Among 17 crystals that contain lanthanum, one with a bulk modulus within 5 GPa of 32 GPa is sought. Calculations are performed with PBEsol in Quantum ESPRESSO for a single candidate at a time. The table below lists the formation energy of the candidates, taken from earlier calculations.

```
candidate	structure	formation energy (eV/atom)
LaCuO2	R-3m	-2.3265
LaIn3	Cu3Au type	-0.5259
La3Y	Cu3Au type	0.0084
LaNbGe2O8	I-4m2	-2.3051
LaSnPb2	P4/mmm	-0.5375
La2O3	P-3m1	-3.4853
LaPdPb2	P4/mmm	-0.4380
KLaO2	R-3m	-2.7005
LaPb3	Cu3Au type	-0.4914
LaTe	rock salt	-1.6030
LiLa3	Cu3Au type	0.1467
La3Al	Cu3Au type	-0.1975
CsLaMoO5	P4/nmm	-2.6265
LaSc3	Cu3Au type	0.0878
La2ScAlO6	Cm	-3.3640
LaIr2Si2	I4/mmm	-1.0676
LaCN2F	Cmcm	-1.7605
```

For crystals that contain lanthanum, earlier results indicate that the bulk modulus is mostly lower where the formation energy is higher. This trend is used to choose the next candidate.

The first calculation, for LaPb3, gives 55 GPa. The value is above the target. A higher formation energy is therefore sought, and LiLa3 (0.1467 eV/atom) is calculated next, giving 28 GPa. The search among the crystals is therefore complete, with this crystal meeting the target of 32 GPa.